**Search over pressure for a target lattice parameter c in ZrTiS4 (P-3m1)**

At which pressure does the lattice parameter c of ZrTiS4 (P-3m1) come to 11.13 Å, within 0.02 Å? The question was answered with r2SCAN+D3(BJ) calculations carried out in VASP. Runs are available at 0, 0.5, 1, 1.5 and 2 GPa and at no other settings, which means the setting in question can only be one of these.

At 1.5 GPa, the first value obtained is 11.21 Å. It is known that pressure usually shortens the lattice parameters. With the current value too high, this pointed the search toward 2 GPa, and the run there gave 11.14 Å. That is close enough to 11.13 Å to fall within the tolerance, and no further runs were needed.